# Searching crystals of three elements for a chosen volume per atom

Among 14 crystals of three elements, we look for one with a volume per atom of 21.08 Å³, to within 0.80 Å³. Each candidate is calculated in turn with PBEsol+D3, using SIESTA. The table below lists the known mean atomic mass of each candidate.

| candidate | mean atomic mass (u) |
|---|---|
| Si4GeC5 (R3m) | 24.5 |
| NaLiS2 (P3m1) | 23.5 |
| GaAlAs2 (Cm) | 61.6 |
| Cd4Te3S (Pmm2) | 108.1 |
| Li4NF (I4_1/a) | 10.1 |
| CaSn2O5 (C2/c) | 44.7 |
| CaSi2O5 (C2/c) | 22.0 |
| In2Ge2O7 (C2/m) | 44.3 |
| Ag2SiF6 (Fm-3m) | 39.8 |
| SrCaO4 (I422) | 31.9 |
| MgZnCl4 (C2/m) | 38.6 |
| Zn4TeSe3 (P-43m) | 78.3 |
| In2SbAs (P-4m2) | 106.6 |
| SrCaS2 (P4/mmm) | 48.0 |

Among crystals of three elements, a higher mean atomic mass has mostly gone with a larger volume per atom in earlier results. We use this to decide which candidate to try. Our first choice is SrCaS2. The result is 24.24 Å³. We are above the target, so we move to a lower mean atomic mass and take MgZnCl4 (38.6 u). The result is 20.68 Å³. The search is complete after two runs, since this crystal meets the requirement.